At which strain along [001] under uniaxial stress does the band gap of Ge2BiSbS5 (Cm) come to 0.441 eV within 0.004 eV? This was determined from a series of r2SCAN calculations performed with VASP. Runs are available at -1.5, -1, -0.5 and 0 % and at no other settings.

We began at 0 %, which yields 0.469 eV.
Since the first run was made at an extreme setting and the value obtained was too high, the remaining settings all lie on one side. Of these, −1 % is the next, and it gives 0.416 eV.
A straight line through the last two runs reaches the target at about −0.53 %. The nearest available setting is −0.5 %, which gives 0.444 eV.
This meets the target within the tolerance, and the search is therefore complete.